Progress on adjusting share of Se replaced by Te to bring the density of states near the Fermi level of HfSn2Se5S (single layer) to a target value

At which share of Se replaced by Te does HfSn2Se5S (single layer) reach a density of states near the Fermi level of 0.21 states/eV per atom, within 0.01 states/eV per atom? We settle this with PBE calculations done in GPAW 26.7.0 with local orbitals. We did not relax the structures with the same method. They had been relaxed with PBEsol before these calculations. The available settings are 40, 60, 80 and 100 %, and any answer must come from this list.

A first run at 80 % yields 0.28 states/eV per atom.

The value is above the target. With only one point we cannot yet see the direction, so the next run was at 40 %, giving 0.21 states/eV per atom.

That meets the target of 0.21 states/eV per atom within the tolerance, which ends the search after two runs.